The question is at which share of N replaced by C the distance to the site's neighbours of InN (wurtzite) comes to 2.2316 Å, within 0.0020 Å. The runs use PBE in VASP. Only the settings 0, 5.56, 12.5 and 25 % can be computed.

Run 1 is at 12.5 %. It gives 2.1947 Å. The result lies below the target. A second run at 25 % is needed to find the direction. It gives 2.2314 Å. The result is close enough to the target. No further run is needed.